Which of the crystals of three elements came closest to the wanted longitudinal speed of sound

Which of 11 crystals of three elements had a longitudinal speed of sound of 5.37 km/s, within 0.10 km/s? To find out, we calculated the longitudinal speed of sound of one candidate at a time, using MACE-MPA-0 in MACE 0.3.16. We began by looking up the volume per atom of each candidate, which earlier calculations had already provided. These values are collected here.

| candidate | volume per atom (Å³) |
|---|---|
| Ta6SiGe (Pm-3) | 16.4 |
| NaBSe2 (Amm2) | 25.4 |
| Ag4TeSe5 (I4/m) | 22.5 |
| TiCo4W (R-3m) | 12.3 |
| ScPbO3 (cubic perovskite) | 14.2 |
| Sc4Al3N7 (R3m) | 10.2 |
| HfNbN (P3m1) | 14.5 |
| IrRuSi2 (Pmn2_1) | 14.0 |
| Ta2FeRu (P4/mmm) | 15.1 |
| CoNiSn2 (P-3m1) | 17.4 |
| Nb2CoCu (P4/mmm) | 14.8 |

Our choice was guided by earlier results for crystals of three elements. In those, a larger volume per atom had mostly come with a lower longitudinal speed of sound.

We began with CoNiSn2 and obtained a longitudinal speed of sound of 4.43 km/s. This was too low, so next we chose a crystal with a smaller volume per atom: Nb2CoCu, whose volume per atom is 14.8 Å³. It gave 5.08 km/s. A straight line through the last two results put the target at a volume per atom of about 13.6 Å³. Of the candidates left, IrRuSi2 came nearest (14.0 Å³), and it gave 6.14 km/s. Since the value was too high, the next candidate needed a larger volume per atom. We took HfNbN (14.5 Å³), which gave 5.38 km/s. Since this matched the target of 5.37 km/s closely enough, we had found the crystal we wanted.